**The biaxial strain in the (0001) plane that gives Ga5Sb2As3 (R3m) a chosen density**

Here, SevenNet-0 calculations in SevenNet locate the biaxial strain in the (0001) plane that gives Ga5Sb2As3 (R3m) a density of 5.168 g/cm³ to within 0.006 g/cm³. Runs are possible at -1, -0.5, 0, +0.5 and +1 % only.

Starting at 0 %, the calculation gives 5.198 g/cm³. The current value is too high. It is known that stretching a crystal usually lowers its density. This points the search to +0.5 %, and the run there gives 5.166 g/cm³. This meets the target of 5.168 g/cm³ within the tolerance, so no further run follows.